## Choosing the share of Y replaced by Lu for a wanted Poisson's ratio of YN (rock salt)

Target: a Poisson's ratio of 0.1889 for YN (rock salt), within 0.0009. The share of Y replaced by Lu is varied in PBE runs with Quantum ESPRESSO. Runs are possible only at 0, 25, 50 and 100 %.

The search starts at 25 %, which gives 0.1938. This is above the target. With a single run the direction is unclear, so 50 % is tried next: 0.1894. That meets the target: at 50 %, the result is 0.1894, after two runs.